# Looking through crystals with the Heusler structure for the target Fermi velocity

Which of 11 crystals with the Heusler structure reaches a Fermi velocity of 6.27 ×10⁵ m/s, within 0.20 ×10⁵ m/s? We compute candidates one by one using PBEsol in GPAW 26.7.0. For each candidate, the volume per atom is already known from earlier calculations. The table collects these values.

| candidate | volume per atom (Å³) |
|---|---|
| CoNi2Rh | 11.560 |
| Li2TiAl | 14.603 |
| Li2AgBi | 18.147 |
| Ta2OsMo | 15.958 |
| ZrAlNi2 | 13.881 |
| CrBe2Co | 9.344 |
| ScInAg2 | 18.548 |
| Au2PdSn | 17.616 |
| LiAgPd2 | 14.741 |
| CrAlCo2 | 11.271 |
| MgZnNi2 | 12.334 |

Within crystals with the Heusler structure, earlier results show that a larger volume per atom mostly means a higher Fermi velocity. The search relies on this rule for these crystals only.

Li2TiAl goes first, with a Fermi velocity of 3.34 ×10⁵ m/s. Below target, so a larger volume per atom is next: ScInAg2 (18.548 Å³) gives 6.22 ×10⁵ m/s. That settles it. This crystal is the one sought, found after two runs.